Which of 13 crystals that contain aluminium has an elastic constant C11 of 202 GPa, within 9 GPa, is determined by calculating the elastic constant C11 for one candidate at a time with MACE-MPA-0 in MACE.

Values of formation energy from earlier calculations are available for all candidates. They are given below.

\begin{tabular}{lrr}
\hline
candidate & structure & formation energy (eV/atom) \\
\hline
AlGa6As3P4 & R3m & -0.42 \\
AlCoNiCu & P4mm & -0.13 \\
Ta6AlPt & Pm-3 & -0.30 \\
ScAl2Ga5O12 & R3 & -2.47 \\
Ca3AlN3 & P4/mmm & -0.83 \\
Al5CoRu4 & P4/mmm & -0.65 \\
AlInCdO4 & R3m & -2.03 \\
AlFeMo & I4mm & -0.19 \\
Al4NiCu & P4/mmm & -0.22 \\
ScAl3O6 & R3 & -3.25 \\
AlGa3O6 & R3 & -2.28 \\
BaHfAl2O6 & P4/mmm & -2.97 \\
YAl2Ga5O12 & R3 & -2.44 \\
\hline
\end{tabular}

For crystals that contain aluminium, earlier results indicate that the elastic constant C11 is mostly lower where the formation energy is higher. Candidates are chosen accordingly.

The search starts with Ta6AlPt, which gives 355 GPa.

A higher formation energy is sought because the last value is too high. The candidate AlCoNiCu (-0.13 eV/atom) is taken and gives 150 GPa.

A lower formation energy is sought because the last value is too low. The candidate Al4NiCu (-0.22 eV/atom) is taken and gives 197 GPa.

This crystal is therefore the one sought, and the search ends after three runs.